# Search over pressure for the target change in volume per atom of CaC2 (I4/mmm)

The goal is the pressure that brings the change in volume per atom of CaC2 (I4/mmm) to −19.089 %, with a tolerance of 0.600 %. The runs use r2SCAN+D3(BJ) in GPAW. We can run calculations only at 5, 10, 15 and 20 GPa.

The search begins at 15 GPa, with a result of −15.565 %.

The value lies above the target. A single run gives no direction, so we try 20 GPa next and obtain −18.775 %.

This value falls within the tolerance, and the search concludes.